Picking out a crystal of wanted mean nearest-neighbour distance from crystals that contain scandium

Using GPAW with PBE, we calculate the mean nearest-neighbour distance of 14 crystals that contain scandium one at a time, until one reaches 2.65 Å within 0.03 Å.

The table below lists the mean atomic mass of each candidate, which is already known.

\begin{tabular}{lrr}
\hline
candidate & structure & mean atomic mass (u) \\
\hline
ScHf5 & P-62m & 156.2 \\
Sc4AlInOs2 & Pmmm & 87.8 \\
ScVSi4 & F222 & 34.7 \\
ScInGeSe4 & I-4m2 & 78.3 \\
Sc3InN4 & P-43m & 38.2 \\
Sc2BiSbTe4Se2 & Pm & 108.9 \\
ScPbSe2 & P4/mmm & 102.5 \\
ScVGe4 & F222 & 64.4 \\
ScHfV2Al4Sb4 & C222 & 76.7 \\
ScCuSeO & Pmm2 & 50.9 \\
Sc2CS & P3m1 & 33.5 \\
ScCuTeO & Pmm2 & 63.0 \\
ScIr2 & cubic Laves & 143.1 \\
YSc2N3 & P-3m1 & 36.8 \\
\hline
\end{tabular}

For crystals that contain scandium, earlier results mostly pair a higher mean atomic mass with a larger mean nearest-neighbour distance. Candidates are picked with this in mind.

We start with ScIr2, which gives 2.76 Å.

The value lies above the target. Next is Sc2BiSbTe4Se2, whose mean atomic mass of 108.9 u is lower, and it gives 2.83 Å.

Against expectation, Sc2BiSbTe4Se2 took the value away from the target. Clearly more than mean atomic mass matters here, and the search goes on. With the result too high, we turn to ScInGeSe4, which has a lower mean atomic mass (78.3 u). Result: 2.73 Å.

The linear estimate from the last two results is a mean atomic mass of about 53.8 u. ScCuSeO, with 50.9 u, is nearest among those left and gives 2.15 Å.

A straight line through the last two results puts the target at a mean atomic mass of about 74.5 u. Of the candidates left, ScHfV2Al4Sb4 comes nearest with 76.7 u, and it gives 2.79 Å.

A linear estimate based on the last two results gives a mean atomic mass of about 71.1 u. Of the remaining crystals, ScVGe4 is closest at 64.4 u, and its result is 2.67 Å.

The search is therefore over: this crystal meets 2.65 Å.